This section finds, by SevenNet-0 calculations in SevenNet 0.13.0, the share of Na replaced by Li at which the lattice parameter a of NaI (rock salt) comes within 0.02 Å of 6.16 Å. Calculations are available only at 0, 25, 75 and 100 %.

Starting at 25 %, the value obtained is 6.41 Å. The value exceeds the target. One run does not show which way to go, so the next is at 100 %, giving 6.02 Å.

By a linear estimate from the two latest runs, the target lies at about 73 %. The run is made at 75 %, the nearest possible setting, and gives 6.16 Å. The deviation from the target 6.16 Å is within the tolerance, so the search stops here.